For MoTe2 (P6_3/mmc), the volume per atom should be 26.12 Å³, within 0.03 Å³. Which strain along [1-100] under uniaxial stress gives this? r2SCAN+rVV10 calculations in the unnamed plane-wave code are used to find out. Runs are possible only at 0, +1.2, +2.4 and +3.6 %.

We begin at 0 % and get 25.68 Å³. So far the value is too low. Since stretching a crystal usually gives it more volume, we move to +2.4 %. The result is 26.03 Å³.

The direction was right, but the step was too short. So we go on to +3.6 %. The result is 26.20 Å³. The target 26.12 Å³ lies between the results for +2.4 % and +3.6 %. Neither result is within the tolerance. The closest is +3.6 %, with 26.20 Å³. A straight line between the two results reaches the target at about +3.0 %.